The question addressed here is what share of Y replaced by In gives Y2O3 (P2_1/m) a density of 7.04 g/cm³, within 0.10 g/cm³. It is answered by a sequence of PBEsol calculations in VASP. Calculations are available only at the following settings: 0, 12.5, 50, 75 and 100 %.

A first calculation at 0 % returns 5.58 g/cm³. At the extreme setting used first, the value was too low. This leaves only the settings on one side to be tried. The run at 12.5 % gives 5.78 g/cm³. Linear estimation from the two latest results suggests a setting of about 91 %. The nearest one available, 100 %, returns 7.59 g/cm³. A straight line through the last two runs reaches the target at about 73 %. The nearest available setting is 75 %, which gives 7.05 g/cm³. The deviation from the target is within the tolerance, and the search stops here.